Which of 10 crystals that contain oxygen has a Young's modulus of 363 GPa, within 8 GPa? To find out, we calculate the Young's modulus with MACE-MPA-0+D3(BJ) in MACE 0.3.16, one candidate at a time.

Earlier calculations already give the volume per atom of each candidate, as listed in the following table.

| candidate | volume per atom (Å³) |
|---|---|
| ZnSn7O8 (I4mm) | 17.7 |
| In2Ge4O11 (P-1) | 16.5 |
| Ba2ZrTiO6 (Fm-3m) | 14.0 |
| Rb3AuO2 (R-3c) | 25.0 |
| NaTaO3 (P4/mbm) | 12.0 |
| TiSiO4 (Pmmm) | 9.2 |
| Mg2Zn3CdO6 (Cm) | 12.7 |
| SiO2 (R32) | 16.1 |
| Sr2YFeO6 (Fm-3m) | 13.3 |
| Y2ZrZnO6 (P2_1/c) | 12.5 |

Our choice was guided by earlier results for crystals that contain oxygen, which show that those with a larger volume per atom mostly have a lower Young's modulus.

The calculation for Mg2Zn3CdO6, the first candidate, gives 94 GPa.

This is too low, so we next take a crystal with a smaller volume per atom: NaTaO3, whose volume per atom is 12.0 Å³. It gives 259 GPa.

Since we are below the target, we look for a smaller volume per atom. For TiSiO4 it is 9.2 Å³, and the result is 366 GPa.

So this is the crystal that was sought, and the search ends at this point.